### Matching a target band gap within crystals with the zinc-blende structure

The aim was to identify which of 12 crystals with the zinc-blende structure had a band gap of 2.421 eV within 0.100 eV. Candidates were calculated one after the other with optB86b-vdW in VASP 6.6.1. The table below gives the known mean atomic mass of each candidate.

| candidate | mean atomic mass (u) |
|---|---|
| InN | 64.4 |
| TaN | 97.5 |
| ZnTe | 96.5 |
| ZrTe | 109.4 |
| LiCl | 21.2 |
| GeSn | 95.7 |
| SiC | 20.0 |
| BAs | 42.9 |
| GePb | 139.9 |
| CdSe | 95.7 |
| CdTe | 120.0 |
| AlSb | 74.4 |

Earlier results for crystals with the zinc-blende structure showed that those with a higher mean atomic mass mostly had a smaller band gap. This trend guided the choice of candidates. The search started with ZrTe and obtained 0.000 eV. The result fell short of the target, so a candidate with a lower mean atomic mass was calculated next. For InN, with 64.4 u, the result was 0.000 eV. The value lay below the target, and the search moved to a lower mean atomic mass. The candidate LiCl, with a mean atomic mass of 21.2 u, gave 6.017 eV. A linear estimate from the last two results indicated a mean atomic mass of about 47.0 u. The nearest remaining candidate, BAs (42.9 u), yielded 1.200 eV. The interval from 21.2 u to 42.9 u in mean atomic mass was indicated by the results and the search rule as the location of the wanted crystal. No untried candidate lay within it, so the search was closed. The closest computed value was that of BAs, 1.200 eV.